**SiGe5AsP5 (sheet): finding the share of P replaced by S that gives the wanted distance to the site's neighbours**

The task: find the share of P replaced by S at which SiGe5AsP5 (sheet) has a distance to the site's neighbours of 2.3460 Å, within 0.0002 Å. We use PBE in the unnamed plane-wave code for each run. Keep the available settings in mind. They are 0, 6.67, 10 and 20 %, and nothing in between.

The first run, at 6.67 %, gives 2.3453 Å. Too low. We do not yet know which way the setting should move. A second run at 20 % gives 2.5111 Å. The target lies between the results at 6.67 % and 20 %. So the next run is at 10 %, between the two. It gives 2.3459 Å. That falls within the tolerance. We are done after three runs. Between the runs, interpolation gives about 10.01 % for exactly 2.3460 Å.